Using HSE06@PBE in GPAW 26.7.0, we determined the biaxial strain in the (001) plane required for the minimum direct gap of SiGe3O8 (Immm) to equal 4.335 eV within 0.090 eV. Prior to these calculations, all structures were relaxed with PBEsol. Runs are available at -3, -1.5, 0, +1.5 and +3 % and at no other settings.

The first calculation, at 0 %, gave 4.180 eV. The result lies below the target. To establish the trend, a second point was calculated at +1.5 %, giving 3.752 eV.

This moved away from the target. We therefore turned to the opposite side and calculated at −1.5 %, obtaining 4.611 eV. Although the target of 4.335 eV is bracketed by the results for −1.5 % and 0 %, two neighbouring settings, neither lies within the tolerance, so the search stops without a match. The closest result is 4.180 eV, obtained with 0 %. Interpolating linearly, the target would be reached at roughly −0.5 %.